**Pressure and the lattice parameter a of Al2AsP (R3m)**

The target was a lattice parameter a of 3.971 Å, within 0.005 Å, for Al2AsP (R3m), to be reached by choosing the pressure. The calculations were done with LAK in VASP 6.6.1. The settings open to the runs were limited to 0, 2, 4 and 8 GPa.

The first calculation was done at 4 GPa and gave 3.910 Å.

The value so far was too low. Since pressure usually shortens the lattice parameters, the next run used 0 GPa, which gave 3.969 Å. This met the target: at 0 GPa the value was 3.969 Å, after two runs in all.